There are 14 crystals that contain magnesium to choose from. We want a formation energy of −0.511 eV/atom, with a tolerance of 0.060 eV/atom. GPAW 26.7.0 computes one candidate at a time with PBEsol+D3(BJ).

For every candidate, the mean atomic mass is already known. It is listed below.

| candidate | mean atomic mass (u) |
|---|---|
| MgPbS2 (R-3m) | 74 |
| BaMg2Sb2 (P-3m1) | 86 |
| MgAu2 (I4/mmm) | 139 |
| Mg3As2 (P-3m1) | 45 |
| MgHgS2 (R3m) | 72 |
| MgCdSe2 (P-6m2) | 74 |
| Mg2PI (R3m) | 52 |
| Li2MgGeO4 (C2/m) | 22 |
| MgHgS2 (P-4m2) | 72 |
| MgCdSe2 (P3m1) | 74 |
| MgSnO2 (I4mm) | 44 |
| MgCd3TeSe3 (P3m1) | 91 |
| MgSiN2 (R3m) | 20 |
| Mg2AlAuTe4 (I-42m) | 98 |

For crystals that contain magnesium, mean atomic masses and formation energies mostly rise together in earlier results. So a higher mean atomic mass points to a higher formation energy. The choice follows this rule.

The first candidate is MgHgS2 (R3m). Its formation energy comes out as −0.876 eV/atom. The value falls short of the target. We pick a higher mean atomic mass. MgCd3TeSe3 has 91 u and yields −0.549 eV/atom. This matches the target of −0.511 eV/atom. The crystal sought is found after two runs.